I want the volume per atom of BaSe (rock salt) to come to 36.0 Å³, within 0.2 Å³, and I search for the pressure that achieves this with optB88-vdW calculations in CP2K. Runs are available at 0, 1.5, 3 and 6 GPa and at no other setting.

My first run, at 0 GPa, gives 37.3 Å³.

The current result is too high. I use the fact that pressure lowers the volume per atom to choose the side, and run 1.5 GPa. The result is 35.9 Å³.

This is within the tolerance of the target, so I stop here after two runs.